Target: a band gap of 1.359 eV, within 0.100 eV. Candidates: 14 films that contain antimony. Each is calculated in turn with r2SCAN in the unnamed plane-wave code.

The mean nearest-neighbour distance of each candidate is known from earlier calculations. The table lists them.

```
candidate          crystal structure                    film  mean nearest-neighbour distance (Å)
In5Sb3P2(110)                      –  12 Å, P at the surface                               2.7010
GaInSb2(11-20)                   R3m                   6.7 Å                               2.6985
VSbO4(100)                     I-4m2                   3.9 Å                               1.7941
PaSb2(100)                    P4/nmm                  10.7 Å                               3.0727
CaSb2O6(11-20)                 P-31m                  10.6 Å                               1.9918
Ga2InB2Sb5(11-20)                R3m                   4.1 Å                               2.3849
Hf2AlPt2Sb(110)                I-42d                   8.8 Å                               2.6033
GaInSbAs(11-20)                  R3m                   4.4 Å                               2.5213
NiSb2(010)                      Pnnm                   9.4 Å                               2.4975
Y2AlRe2Sb(010)                  Amm2                   8.4 Å                               2.6852
CdSb(001)                       Pbca                   8.7 Å                               2.8048
SrCu2Sb2(110)                 P4/nmm                   9.0 Å                               2.7237
GaHgSbTe(11-20)                  R3m                   4.4 Å                               2.6402
In2SbAs(110)                   I-42d                  11.2 Å                               2.6842
```

For films that contain antimony, earlier results indicate that the band gap is mostly smaller where the mean nearest-neighbour distance is larger. The search uses this to decide which candidate to try.

First candidate: CdSb(001), with 0.980 eV. Below the target. A smaller mean nearest-neighbour distance is needed, so In2SbAs(110) comes next, with 2.6842 Å. Its result is 0.911 eV. In2SbAs(110) goes against the rule of thumb. Its result is further from the target. The mean nearest-neighbour distance alone does not decide. The search continues. As the result falls short of the target, we turn to a crystal with a smaller mean nearest-neighbour distance, namely NiSb2(010) (2.4975 Å), which yields 0.000 eV. The rule of thumb fails for NiSb2(010). Its result lies further from the target. Other things than the mean nearest-neighbour distance matter too. Search continues. Since the value is too low, the next candidate should have a smaller mean nearest-neighbour distance. For CaSb2O6(11-20) (1.9918 Å), the result is 2.509 eV. That is too high. So the next candidate has a larger mean nearest-neighbour distance: Ga2InB2Sb5(11-20), with 2.3849 Å. It gives 1.267 eV. This is the one that was looked for, with the target of 1.359 eV met.